Search among crystals of space group P2_1 for a given band gap

Among 9 crystals of space group P2_1, the search is for one with a band gap of 1.625 eV within 0.100 eV, using PBE0@PBE calculations in GPAW 26.7.0, one candidate at a time. Structures used here come from an earlier relaxation with PBEsol.

For every candidate, the known mean atomic mass is given in the following table.

| candidate | mean atomic mass (u) |
|---|---|
| ZrHfO4 | 55.62 |
| SnSiO4 | 35.13 |
| SiGe5 | 65.21 |
| Cd3Se3O10 | 45.88 |
| CaLiSnHO4 | 28.84 |
| AlPO4 | 20.33 |
| AlNO4 | 17.50 |
| CaLiSiHO4 | 17.51 |
| CaLiGeHO4 | 23.08 |

Guiding the choice is a trend seen in earlier results for crystals of space group P2_1, where a higher mean atomic mass mostly goes with a smaller band gap.

Starting with CaLiGeHO4, the calculation gives 6.560 eV.

This is too high, so a crystal with a higher mean atomic mass is next: SiGe5, with 65.21 u. It gives 1.657 eV.

That value lies close enough to 1.625 eV, and this crystal ends the search after two runs.